The task is to find the pressure at which the Fermi velocity of VB2 (P6/mmm) reaches 5.150 ×10⁵ m/s, within 0.010 ×10⁵ m/s. This is determined by calculations with PBE in FLEUR. All calculations used geometries relaxed beforehand with PBEsol. Only the settings 0, 5, 10 and 15 GPa can be run.

A first calculation at 0 GPa yields 5.045 ×10⁵ m/s. The first run used a setting at one end of the range, and its result was too low. Only settings on one side of it remain, so 5 GPa is run next. It gives 5.146 ×10⁵ m/s. This is within the tolerance, and the search ends.